The aim is to find which of 10 crystals of four elements has a minimum direct gap of 1.83 eV, to within 0.05 eV. The minimum direct gap is calculated for one candidate at a time with LDA in GPAW 26.7.0. Structural relaxation was carried out separately, with rev-vdW-DF2, before these values were calculated.

For each candidate, the mean atomic mass is known in advance:

```
candidate   structure  mean atomic mass (u)
FeTe2C2N2        C2/m                 51.87
HfPtSe2S2        P3m1                 99.27
AlGaB2N4        P-6m2                 21.79
NaBiHN            R3m                 61.75
GePbPBr        Pmn2_1                 97.68
GaAgBr2Cl2       C2/m                 68.05
AlGaBN3          P3m1                 24.92
HgPbSeS          P3m1                129.71
ZrHfSeS3         P3m1                 74.14
CuBiNF           P3m1                 76.38
```

Among crystals of four elements, a higher mean atomic mass has mostly gone with a smaller minimum direct gap in earlier results. The search uses this to pick the next candidate.

The first calculation, for ZrHfSeS3, gives a minimum direct gap of 0.96 eV. As the result is too low, the search moves to a lower mean atomic mass, choosing AlGaB2N4 (21.79 u). This gives 1.97 eV. A straight line through the last two results puts the target at a mean atomic mass of about 29.05 u. Of the candidates left, AlGaBN3 comes nearest (24.92 u), and it gives 1.82 eV. This is the crystal that matches 1.83 eV, so the search finishes here.